The aim was to find the biaxial strain in the (001) plane at which the volume per atom of Sc2AlInN4 (P2/m) reached 10.628 Å³, within 0.010 Å³. Calculations with LDA in VASP 6.6.1 were used. Runs were possible only at -1.5, -1, -0.5 and 0 %.

At −0.5 %, the first run gave 10.550 Å³. The value so far was too low. Since stretching a crystal usually gives it more volume, the next run used 0 %, which gave 10.631 Å³. The tolerance was met at this point, and the search for 10.628 Å³ was complete.